## Searching crystals of two elements for a given density

The aim is a crystal with a density of 7.36 g/cm³, within 0.20 g/cm³, chosen from 9 crystals of two elements. Candidates are calculated one by one with r2SCAN+SOC in the unnamed plane-wave code. What I have to start with is the mean atomic mass of each candidate, listed below.

```
candidate    structure  mean atomic mass (u)
RuW               Cmmm                142.45
HgSe       zinc blende                139.78
Nb2P3            P-6m2                 55.75
TaSn2           I4/mcm                139.46
Al3Ir         P6_3/mmc                 68.29
GeC               P3m1                 42.32
Zr3Au            Pm-3n                117.66
MoN           P6_3/mmc                 54.98
Cu7Si            Fm-3m                 59.11
```

For crystals of two elements, I know from earlier results that the density mostly rises with the mean atomic mass. Where I need a higher density, I pick a candidate whose mean atomic mass is higher. For RuW, the first candidate, I find 16.00 g/cm³. That is too high, so I turn to a crystal with a lower mean atomic mass: GeC, at 42.32 u. It gives 5.90 g/cm³. A linear estimate from the last two runs gives a mean atomic mass of about 56.79 u. The closest candidate still available is Nb2P3, at 55.75 u, and it comes out at 5.44 g/cm³. The rule of thumb does not hold for Nb2P3, whose result moved away from the target. Evidently the mean atomic mass is not everything. The search goes on. Since the value lies below the target, I choose a crystal with a higher mean atomic mass. This is Al3Ir (68.29 u), which gives 7.42 g/cm³. This is near enough to 7.36 g/cm³, and I take this crystal as the one sought.